### Finding the share of Ir replaced by Rh that gives Ir (fcc) a wanted volume per atom

Calculations with PET-OMAD-S in UPET are used to determine the share of Ir replaced by Rh at which the volume per atom of Ir (fcc) comes to 13.768 Å³, within a tolerance of 0.030 Å³. The settings available for the runs are limited to 0, 25, 50, 75 and 100 %.

Starting at 0 %, we obtain 14.034 Å³. The first run already used a setting at one end of the available range, and its value came out too high. Only settings on one side of it are therefore left to try, so the search moves on to 25 %, which gives 13.902 Å³. The linear estimate based on the two most recent runs is about 50 %. Since 50 % is the nearest setting available, we calculate there and find 13.765 Å³. Since this is within the tolerance, no further runs are needed, and the search ends after three runs.

The runs described above are gathered in the table that follows, arranged in the order in which they were performed.

```
share replaced (%)  volume per atom (Å³)
0                                 14.034
25                                13.902
50                                13.765
```